# Selecting from crystals with the antifluorite structure by maximum zone-centre phonon frequency without LO shift

Among 9 crystals with the antifluorite structure, the aim is a maximum zone-centre phonon frequency without LO shift of 127 cm⁻¹ within 9 cm⁻¹. Candidates are calculated one after another with HISS in the unnamed code.

The table below lists the volume per atom of each candidate, taken from earlier calculations.

```
candidate  volume per atom (Å³)
In2Au                      23.4
In2Rh                      20.8
Cd2Si                      21.9
Be2Si                      12.2
Zn2Si                      16.9
Al2Co                      14.4
Mg2Si                      21.1
In2Ag                      24.3
In2Pd                      21.6
```

For crystals with the antifluorite structure, earlier results point to a trend: a larger volume per atom mostly comes with a lower maximum zone-centre phonon frequency without LO shift. The choice of candidates follows it.

1. Starting with Cd2Si, the calculation gives 183 cm⁻¹.
2. For In2Ag, chosen for its larger volume per atom of 24.3 Å³ after a result that was too high, the calculation gives 128 cm⁻¹.

That is close enough to 127 cm⁻¹, so the search stops after two runs.